# Finding the strain along [001] under uniaxial stress that gives NbO2 (I4_1/amd) the wanted density

Goal: find the strain along [001] under uniaxial stress that brings the density of NbO2 (I4_1/amd) to 5.87 g/cm³, give or take 0.01 g/cm³. Method: PBEsol, code: VASP 6.6.1. Runs are possible only at -1.5, 0, +1.5 and +3 %.

Starting point: 0 %, which gives 5.95 g/cm³.
The value so far is too high. Since stretching a crystal usually lowers its density, the next setting to try is +3 %, which gives 5.79 g/cm³.
From the last two runs, a straight line predicts the target at roughly +1.5 %. The nearest setting on offer is +1.5 %. It yields 5.87 g/cm³.
That is close enough to 5.87 g/cm³ to count, so the search ends after three runs.